For Cs2SeBr6 (Fm-3m), we search for the biaxial strain in the (001) plane that gives a density of 4.538 g/cm³, with a tolerance of 0.005 g/cm³. The calculations use PBEsol in the unnamed plane-wave code. Runs can only be done at the following settings: -1, -0.5, 0, +0.5 and +1 %.

Our starting point is 0 %, with a result of 4.499 g/cm³. It helps to remember that stretching a crystal usually lowers its density. Our value is too low, so −1 % is the next setting on the right side, and it gives 4.549 g/cm³.

With the target between the results at −1 % and 0 %, the next setting is −0.5 %, which gives 4.524 g/cm³. Here the search runs out of settings. 4.538 g/cm³ lies between what −1 % and −0.5 % give, but both results are outside the tolerance. The nearer one comes from −1 %, with 4.549 g/cm³. A straight line between the two results suggests about −0.78 % as the setting that would reach the target.

To keep track of what was done, the runs are summarised here in the order they were made.

| strain (%) | density (g/cm³) |
|---|---|
| 0 | 4.499 |
| −1 | 4.549 |
| −0.5 | 4.524 |